### Finding the strain along [0001] under uniaxial stress that gives HfV4C3 (P6_3/mmc) a chosen density

Question: at which strain along [0001] under uniaxial stress does the density of HfV4C3 (P6_3/mmc) reach 7.813 g/cm³, within 0.009 g/cm³? Calculations with r2SCAN in VASP 6.6.1 answer it. Runs are possible only at the following settings: -2, -1, 0, +1 and +2 %.

The search starts at 0 %, which gives 7.768 g/cm³. -2 % is chosen next, because the value is too low and stretching a crystal usually lowers its density. It gives 7.850 g/cm³. The last two runs give a linear estimate of about -1.1 %. At -1 %, the nearest available setting, the result is 7.811 g/cm³. This lies within the tolerance of the target, so no further run is needed. Total: three runs.

The table lists every run, in order of execution.

\begin{tabular}{lr}
\hline
strain (\%) & density (g/cm³) \\
\hline
0 & 7.768 \\
-2 & 7.850 \\
-1 & 7.811 \\
\hline
\end{tabular}